This search looks for the strain along a shortest lattice vector under uniaxial stress that gives MoTeS (single layer) an effective hole mass of 3.52 mₑ, with a tolerance of 0.20 mₑ. All runs use PBEsol in SIESTA 5.4.2. The available settings are limited to -1, 0, +1 and +2 %.

The first run, at 0 %, gives 5.33 mₑ. Too high, but the direction is not yet known, so the next run is at +1 %. It gives 4.15 mₑ. By a straight line through the two latest values, the target lies at about +1.5 %. At +2 %, the nearest setting, the result is 3.43 mₑ. This is within the tolerance. The search ends after three runs.